## A search of crystals of space group C2/m for a specified formation energy

From 12 crystals of space group C2/m, a crystal is to be identified whose formation energy is -0.597 eV/atom, within 0.070 eV/atom. The formation energy is obtained one candidate at a time from r2SCAN calculations in VASP. Earlier calculations give the following values of mean nearest-neighbour distance for the candidates.

```
candidate	mean nearest-neighbour distance (Å)
LaAl2Cu3O6	1.904
ZrWSn2Se8	2.615
HfWMo2N4	2.183
NbMo5N6	2.166
Hf2TaWC4	2.235
Ta2NbAl9	2.708
Zn2GePb2O8	1.961
YAlGa2N4	2.065
SrCaZn4P4	2.539
Zn6Te5Se	2.744
Hf5InN6	2.255
Ga4GeO8	1.855
```

The choice is guided by earlier results for crystals of space group C2/m: where the mean nearest-neighbour distance is larger, the formation energy is mostly higher as well.

For Ta2NbAl9, the first candidate, the calculation gives -0.413 eV/atom. The result lies above the target. The next choice is therefore SrCaZn4P4, whose mean nearest-neighbour distance of 2.539 Å is smaller. Its result is -0.828 eV/atom. The last two results, joined by a straight line, point to a mean nearest-neighbour distance of about 2.633 Å. The nearest candidate left is ZrWSn2Se8 (2.615 Å), which gives -0.627 eV/atom. This lies within the tolerance, and the crystal is accordingly the one sought.